We want to know the biaxial strain in the (0001) plane for which the mean nearest-neighbour distance of CaBe2CS (P3m1) comes to 2.050 Å within 0.001 Å. Calculations with PBE, carried out in Quantum ESPRESSO, will tell us. Only 0, +1.2, +2.4 and +3.6 % are available as settings for the runs, and any answer must be chosen from among them.

At 0 %, where we start, the calculation gives 2.031 Å. Since the value is too low and stretching a crystal usually moves its atoms apart, there is no need to test settings on the other side. The next run, at +2.4 %, produces 2.050 Å. The result is within the accepted tolerance, so we can stop.